### How the uniaxial stress of TaNbCN (P-6) responds to strain along [0001] under uniaxial stress

The target is a uniaxial stress of −5.138 GPa for TaNbCN (P-6), with a tolerance of 1.000 GPa. The setting varied is the strain along [0001] under uniaxial stress. Each run uses PBE in VASP. Only the settings -2, -1, +1 and +2 % were available for the runs.

A first calculation at +1 % returns 5.252 GPa. The result so far is too high. It is known that more stretching needs more tensile stress. The next run therefore uses −2 %. It gives −10.861 GPa. A linear estimate from the last two points puts the target near −0.9 %. We run at −1 %, the closest setting available. The result is −5.366 GPa. The tolerance is met, and the search stops after three runs.